To find which of 10 crystals of space group P2_1 reaches a formation energy of -0.69 eV/atom within 0.10 eV/atom, the formation energy is calculated for one candidate after another with PBEsol in GPAW.

Previously calculated mean nearest-neighbour distance for each candidate:

```json
[
  {"candidate": "CuAgPdSn", "mean nearest-neighbour distance (Å)": 2.712},
  {"candidate": "InCo2As", "mean nearest-neighbour distance (Å)": 2.362},
  {"candidate": "CoRuSi2", "mean nearest-neighbour distance (Å)": 2.330},
  {"candidate": "InCo2P", "mean nearest-neighbour distance (Å)": 2.233},
  {"candidate": "InNi2Sb", "mean nearest-neighbour distance (Å)": 2.526},
  {"candidate": "TiNbNO3", "mean nearest-neighbour distance (Å)": 1.954},
  {"candidate": "HfTiO4", "mean nearest-neighbour distance (Å)": 1.990},
  {"candidate": "InCo2Sb", "mean nearest-neighbour distance (Å)": 2.523},
  {"candidate": "Re2SiGe", "mean nearest-neighbour distance (Å)": 2.426},
  {"candidate": "WMoO6", "mean nearest-neighbour distance (Å)": 1.770}
]
```

Trend from earlier results, limited to crystals of space group P2_1: larger mean nearest-neighbour distance, mostly higher formation energy. Candidates are picked accordingly. The first candidate is InCo2Sb, with a calculated formation energy of 0.06 eV/atom. This is too high, so the next candidate has a smaller mean nearest-neighbour distance: CoRuSi2, with 2.330 Å. It gives -0.64 eV/atom. CoRuSi2 gives -0.64 eV/atom, which meets the target of -0.69 eV/atom. The search took two runs.